We look for a band gap of 4.15 eV, within 0.20 eV, among 10 crystals of three elements. Each candidate gets its own B3LYP calculation in VASP. The crystal structures were relaxed beforehand with PBE. The table lists the mean atomic mass of each candidate, which is already known:

| candidate | structure | mean atomic mass (u) |
|---|---|---|
| Al2GaN3 | Cmc2_1 | 27.62 |
| Zn3CdTe4 | P-43m | 102.37 |
| Cd3Te2S | I-4m2 | 104.08 |
| ScNbO4 | P-4m2 | 33.64 |
| ScAlO3 | Pnma | 23.99 |
| ZnGeN2 | P3m1 | 41.51 |
| MgZnF4 | Cmmm | 27.61 |
| KNa3Se2 | P-4m2 | 44.34 |
| CaSnO3 | cubic perovskite | 41.36 |
| NbAlO4 | P-4m2 | 30.65 |

Earlier results for crystals of three elements show that a higher mean atomic mass mostly goes with a smaller band gap. This guides the choice among these candidates.

1. Cd3Te2S is calculated first and gives 1.57 eV.
2. Since the result is too low, the next choice is KNa3Se2, with a lower mean atomic mass of 44.34 u. The calculation gives 3.31 eV.
3. Below target. We move to a lower mean atomic mass and calculate NbAlO4, at 30.65 u. This gives 3.81 eV.
4. Too low. Next comes ScAlO3, whose mean atomic mass is lower at 23.99 u. Its result is 6.75 eV.
5. A linear estimate from the last two results points to a mean atomic mass of about 29.88 u. The closest candidate left is Al2GaN3, with 27.62 u. Its result is 5.09 eV.

The search ends without a match. The results so far and the search rule place the wanted mean atomic mass between 27.62 u and 30.65 u. None of the untried candidates falls in that range. The closest result was 3.81 eV, for NbAlO4.